The task is to find, among 12 crystals that contain tungsten, a crystal whose density lies within 0.10 g/cm³ of 6.84 g/cm³. Candidates are calculated one after the other with PBE+D3(BJ) in VASP 6.6.1. The following table lists the candidates and their mean atomic masses, which are already known.

| candidate | mean atomic mass (u) |
|---|---|
| W3SnS8 (Imm2) | 77 |
| V2W2SeS7 (Pm) | 64 |
| Hf2W2SeS7 (Pm) | 86 |
| WMoSe2S2 (Cm) | 84 |
| W4TeSe7 (P3m1) | 118 |
| W3MoSeS7 (P3m1) | 79 |
| W2SeS3 (R3m) | 90 |
| TaW3Se4S4 (P-6m2) | 98 |
| WTeS (P-6m2) | 114 |
| W2Mo2TeSe6S (P3m1) | 99 |
| WTeSe (P-6m2) | 130 |
| W2TeSe3 (Pmm2) | 122 |

In earlier results for crystals that contain tungsten, a higher density is mostly found together with a higher mean atomic mass. This helps in picking the next candidate. Starting with WTeS, the calculation gives 9.26 g/cm³. The result lies above the target. The next candidate therefore has a lower mean atomic mass: W3SnS8, at 77 u, which gives 6.86 g/cm³. This is the crystal sought, since its result meets the target of 6.84 g/cm³.